**Matching a target elastic constant C12 within a set of crystals that contain aluminium**

Using LDA in CP2K 2026.2, we work through 11 crystals that contain aluminium, one at a time, in search of an elastic constant C12 of 33.71 GPa within 2.00 GPa.

The table below collects the mean nearest-neighbour distance of every candidate from earlier calculations.

| candidate | structure | mean nearest-neighbour distance (Å) |
|---|---|---|
| AlGa2As2N | P3m1 | 2.18 |
| Al4P3N | P-43m | 2.11 |
| YAl3 | Cu3Au type | 2.95 |
| Al2InSbAs2 | P3m1 | 2.53 |
| Al2GaSb2P | P3m1 | 2.49 |
| LaAl2 | cubic Laves | 2.99 |
| Al4As3P | R3m | 2.40 |
| ScAlAs2 | P3m1 | 2.48 |
| AlIn2P3 | P3m1 | 2.43 |
| AlGa2P3 | I-4m2 | 2.34 |
| GaAlN2 | R-3m | 2.04 |

Among crystals that contain aluminium, a larger mean nearest-neighbour distance mostly goes with a lower elastic constant C12, according to earlier results. The search uses this to pick the next candidate.

Our first calculation, for Al4As3P, gives an elastic constant C12 of 48.42 GPa.

The value exceeds the target, so we move to Al2InSbAs2, whose mean nearest-neighbour distance of 2.53 Å is larger. It gives 38.61 GPa.

The result is too high. A larger mean nearest-neighbour distance points to YAl3, with 2.95 Å, and the calculation gives 38.45 GPa.

To bring the result down, we take a crystal with a larger mean nearest-neighbour distance, namely LaAl2 at 2.99 Å. Its result is 34.20 GPa.

The result matches the target within the tolerance, which identifies this crystal as the one sought.